Which biaxial strain in the (0001) plane brings the density of states near the Fermi level of TiAl (WC type) to 1.06 states/eV per atom, give or take 0.01 states/eV per atom? The answer comes from LDA calculations in SIESTA. At present, the runs are limited to -3, -2, -1 and 0 %.

The first run, at -1 %, gives 1.13 states/eV per atom. The value is above the target. With only one run, the direction is not yet known, so -2 % is tried next and gives 1.07 states/eV per atom. With the target of 1.06 states/eV per atom met within the tolerance, the search ends.